**MgZn4O5 (C2/m): volume per atom controlled by strain along [001] under uniaxial stress**

Target: a volume per atom of 9.67 Å³ ± 0.01 Å³ for MgZn4O5 (C2/m). Setting varied: strain along [001] under uniaxial stress. Method: PBEsol, run in the unnamed plane-wave code. Only the settings 0, +0.75, +1.5 and +2.25 % are available for runs.

First run: 0 %, giving 9.63 Å³. +0.75 % is chosen next, because the value is too low and stretching a crystal usually gives it more volume. It gives 9.67 Å³. The target 9.67 Å³ is met within the tolerance, and the search ends.